Which of 12 sheets that contain tantalum has a work function of 4.900 eV, within 0.020 eV? The work function is calculated with PBE+D3(BJ) in GPAW 26.7.0, one candidate at a time. Before starting, look at the mean nearest-neighbour distance of the candidates, which earlier calculations provide:

```json
[
  {"candidate": "Ta2PdS6", "form": "single layer", "mean nearest-neighbour distance (Å)": 2.409},
  {"candidate": "TaSnS4", "form": "single layer", "mean nearest-neighbour distance (Å)": 2.493},
  {"candidate": "TaSeS", "form": "2 layers", "mean nearest-neighbour distance (Å)": 2.512},
  {"candidate": "Ta3Br8", "form": "2 layers", "mean nearest-neighbour distance (Å)": 2.627},
  {"candidate": "TaSbSe4", "form": "single layer", "mean nearest-neighbour distance (Å)": 2.628},
  {"candidate": "ZrHf2TaSe8", "form": "2 layers", "mean nearest-neighbour distance (Å)": 2.637},
  {"candidate": "Zr3TaSe8", "form": "single layer", "mean nearest-neighbour distance (Å)": 2.646},
  {"candidate": "TaTe2", "form": "5 layers", "mean nearest-neighbour distance (Å)": 2.783},
  {"candidate": "HfTaVSe6", "form": "2 layers", "mean nearest-neighbour distance (Å)": 2.563},
  {"candidate": "TaWTe4", "form": "2 layers", "mean nearest-neighbour distance (Å)": 2.731},
  {"candidate": "Ta2NiS5", "form": "2 layers", "mean nearest-neighbour distance (Å)": 2.343},
  {"candidate": "TaSnSe2S2", "form": "single layer", "mean nearest-neighbour distance (Å)": 2.557}
]
```

Earlier results for sheets that contain tantalum show that those with a larger mean nearest-neighbour distance mostly have a smaller work function, and this guides the choice.

The first candidate is TaSnSe2S2, with a work function of 5.319 eV. That is too high, so the next candidate should have a larger mean nearest-neighbour distance: Zr3TaSe8, with 2.646 Å. It gives 5.040 eV. From a linear estimate based on the last two results, the target lies near a mean nearest-neighbour distance of 2.691 Å. We take TaWTe4 (2.731 Å) and get 4.887 eV. Here the search ends, since this is the crystal we wanted.